**Tuning In8TeSe6S (R3m) to a set effective hole mass through the biaxial strain in the (0001) plane**

The effective hole mass of In8TeSe6S (R3m) depends on the biaxial strain in the (0001) plane. Which biaxial strain in the (0001) plane gives 0.24 mₑ, within 0.01 mₑ? r2SCAN+D3(BJ) calculations in VASP are used to find out. The crystal structures come from an earlier relaxation with PBE+D3(BJ). Runs are available only at -3, -2, -1 and 0 %.

The search starts at 0 %. The result is 0.21 mₑ.
The first run used the setting at the end of the range, and its value was too low. Only settings on one side remain. The next run uses -1 % and gives 0.24 mₑ.
0.24 mₑ at -1 % is close enough to 0.24 mₑ. The search ends after two runs.